Question: at what biaxial strain in the (0001) plane is the minimum direct gap of SiC (R3m) equal to 2.852 eV, within 0.005 eV? Method: PBE calculations with Quantum ESPRESSO 7.5. Keep in mind that runs can be done at 0, +1.2, +2.4 and +3.6 % and nowhere in between.

At 0 %, the first result is 2.961 eV.

The first result, taken at an end of the range, was too high. That leaves settings on one side only, so we go on with +2.4 %, which yields 2.904 eV.

Draw a straight line through the last two results: it hits the target near +4.6 %. The nearest setting we can use is +3.6 %, and it gives 2.853 eV.

The search is done: +3.6 % gives 2.853 eV, close enough to 2.852 eV. It took three runs.